# Step by step: reaching a chosen phonon-limited resistivity at 300 K in Ti (P6/mmm) by changing the pressure

At which pressure does the phonon-limited resistivity at 300 K of Ti (P6/mmm) reach 53.3 μΩ cm, within 0.7 μΩ cm? We answer this with calculations using r2SCAN in the unnamed code. Runs are available at 0, 4, 8 and 12 GPa and at no other settings.

Starting at 0 GPa, the calculation returns 57.1 μΩ cm. The value from the first run, made at the end of the range, is too high. The remaining settings all lie on one side, so 4 GPa comes next. It yields 52.9 μΩ cm. We are now close enough to the target of 53.3 μΩ cm, and the search is complete after two runs.